# A target change in volume per atom sought across carbon-doped crystals

Calculations with PET-OMat-S+D3(BJ) in UPET are used to find, among 11 carbon-doped crystals, one whose change in volume per atom equals 1.3 % within 0.1 %. One candidate is calculated at a time. Each candidate's distance to the site's neighbours has already been calculated. The values are given in the table below.

```
candidate   crystal structure                     defect  mean distance to neighbours (Å)
Ga2AsP                 Pmn2_1  C-doped, cell of 32 atoms                             2.02
Al2GaIn3N6                 Cm  C-doped, cell of 48 atoms                             2.05
Al2PN                     R3m  C-doped, cell of 28 atoms                             1.99
Hf2Si2SeS                P4mm  C-doped, cell of 24 atoms                             2.35
Si2GeN4                   R3m  C-doped, cell of 28 atoms                             1.91
Si3N4                  P6_3/m  C-doped, cell of 28 atoms                             1.80
Al5InN6                  P3m1  C-doped, cell of 48 atoms                             1.92
GaAlN2                     Cm  C-doped, cell of 24 atoms                             1.94
Hf3N4                   I-43d  C-doped, cell of 28 atoms                             2.39
SiGe3N4O2                  P1  C-doped, cell of 30 atoms                             1.84
As2S3                    C2/m  C-doped, cell of 30 atoms                             2.36
```

For carbon-doped crystals, earlier results indicate that distance to the site's neighbours and change in volume per atom mostly move in opposite directions. Candidates with a larger distance to the site's neighbours are therefore expected to have a smaller change in volume per atom.

The first calculation, for C-doped Si2GeN4, yields 1.0 %.

Since the result is below target, C-doped SiGe3N4O2 is chosen for its smaller distance to the site's neighbours of 1.84 Å. It gives 1.0 %.

Too low, so the search moves to a smaller distance to the site's neighbours. C-doped Si3N4, with 1.80 Å, gives 1.3 %.

With this result the target of 1.3 % is met within the tolerance, and this crystal is therefore the answer.